### Target lattice parameter a for Mg2AsBr (R3m) and the pressure that yields it

This entry searches for the pressure at which Mg2AsBr (R3m) has a lattice parameter a of 4.2643 Å, within 0.0070 Å. All runs use PBE in GPAW 26.7.0. Runs are available only at 0, 2, 4, 6 and 8 GPa.

The search starts at 0 GPa. The result is 4.4096 Å. The value so far is too high. Since pressure usually shortens the lattice parameters, the next setting is 2 GPa. It gives 4.3570 Å. A straight line through the last two runs reaches the target at about 5.5 GPa. The nearest setting available is 6 GPa. It gives 4.2857 Å. The last two runs, joined by a straight line, point to about 7.2 GPa. The closest available setting is 8 GPa, which gives 4.2635 Å. This meets the target of 4.2643 Å. No further runs.

The runs above are collected in the following table, oldest first.

| pressure (GPa) | a (Å) |
|---|---|
| 0 | 4.4096 |
| 2 | 4.3570 |
| 6 | 4.2857 |
| 8 | 4.2635 |